Goal for SrF2 (fluorite): find the biaxial strain in the (110) plane that gives an in-plane stress of 1.297 GPa, to within 0.200 GPa. Runs are done in Quantum ESPRESSO 7.5 at the WC level. Calculations are limited to -1.5, -0.75, +0.75 and +1.5 %.

First run at −1.5 %: −1.961 GPa. So far the value is too low. Known from physics: more stretching needs more tensile stress. Next run uses +0.75 % and gives 0.928 GPa.

Moving further in the same direction, to +1.5 %, gives 1.792 GPa. Between +0.75 % and +1.5 % the result passes 1.297 GPa, yet both miss the tolerance. There is no setting in between. Best available: +0.75 %, giving 0.928 GPa. By a straight line between the two, the target would be reached at roughly +1.07 %.